We searched for the strain along [1-100] under uniaxial stress that brought the band gap of WS2 (R3m) to 1.65 eV, within 0.01 eV, using GLLB-SC calculations in GPAW 26.7.0. The crystal structures had been relaxed beforehand with HSE06+D3. Runs could be carried out only at 0, +0.5, +1 and +1.5 %.

We started at 0 %, which gave 1.74 eV. The opening run sat at one end of the range of settings, and its result was too high. That left settings on one side only, and the run at +0.5 % that followed gave 1.73 eV.

That moved toward the target without reaching it, and we continued to +1 %, which gave 1.71 eV. Going further in the same direction, we ran the calculation at +1.5 % and obtained 1.65 eV. That met the target: at +1.5 %, the result was 1.65 eV, after four runs in total.